Which of the crystals of space group P3m1 meets a target shear modulus

Among 16 crystals of space group P3m1, which one reaches a shear modulus of 31 GPa, within 5 GPa? Calculations with PET-OMAD-S in UPET 0.3.1 go through them one at a time.

Each candidate's volume per atom is available from earlier work, summarised here:

| candidate | volume per atom (Å³) |
|---|---|
| Si3Ge | 20.590 |
| Ga2InBiP2 | 25.363 |
| ScAl4GaN6 | 11.212 |
| Ga3In2AsN6 | 13.242 |
| SiSn | 26.870 |
| CaAlSiH | 16.725 |
| GaBN2 | 8.585 |
| ZrHfTiN3 | 10.844 |
| HfNb2CN2 | 11.010 |
| TiMoC | 12.273 |
| Si7Sn5 | 25.521 |
| AlGa2As3 | 22.789 |
| Ga2In4Sb5P | 30.924 |
| RbAu3IN | 28.918 |
| VSi3C4 | 10.580 |
| KNa5Sb2 | 30.905 |

The choice is guided by a trend seen earlier for crystals of space group P3m1: those with a larger volume per atom tend to have a lower shear modulus.

1. Candidate one is TiMoC, and it gives 70 GPa.
2. Above target. Next is Si3Ge, chosen for its larger volume per atom (20.590 Å³), and it gives 48 GPa.
3. A straight line through the last two results puts the target at a volume per atom of about 27.017 Å³. Of the crystals left, SiSn comes nearest, at 26.870 Å³, and gives 28 GPa.

This crystal fits the target, and the search ends here.